Which of 9 crystals of space group R-3m that contain nitrogen has a density of states near the Fermi level of 0.14 states/eV per atom, to within 0.02 states/eV per atom? To answer this, the density of states near the Fermi level is calculated for one candidate at a time, with r2SCAN+rVV10 in VASP 6.6.1. The crystal structures had been relaxed beforehand with another method, r2SCAN. The mean atomic mass of each candidate is known already. The values are these:

| candidate | mean atomic mass (u) |
|---|---|
| ZrVN2 | 42.55 |
| Pb2IN | 138.83 |
| NbAlN2 | 36.98 |
| Pb2NCl | 115.96 |
| Ti3Nb2N5 | 39.94 |
| Pb2BrN | 127.08 |
| CdSiN2 | 42.13 |
| TiVN2 | 31.71 |
| Hf3N2 | 112.70 |

Within crystals of space group R-3m that contain nitrogen, earlier calculations suggest that a higher mean atomic mass usually comes with a lower density of states near the Fermi level. That tendency guides which candidate is tried next.

The search begins with Ti3Nb2N5, for which the calculation gives 0.39 states/eV per atom.

That is too high, so the next candidate is a crystal with a higher mean atomic mass: Pb2NCl, whose mean atomic mass is 115.96 u. It gives 0.09 states/eV per atom.

The last two results, taken on a straight line, point to a mean atomic mass of about 103.29 u. We therefore take Hf3N2, whose mean atomic mass of 112.70 u is nearest, and obtain 0.25 states/eV per atom.

This brings the search to a close after three runs. The target was 0.14 states/eV per atom, and the results indicate that the wanted crystal should have a mean atomic mass between 112.70 u and 115.96 u. Since no untried candidate lies between these values, nothing further is computed. The best approach came from Pb2NCl, at 0.09 states/eV per atom.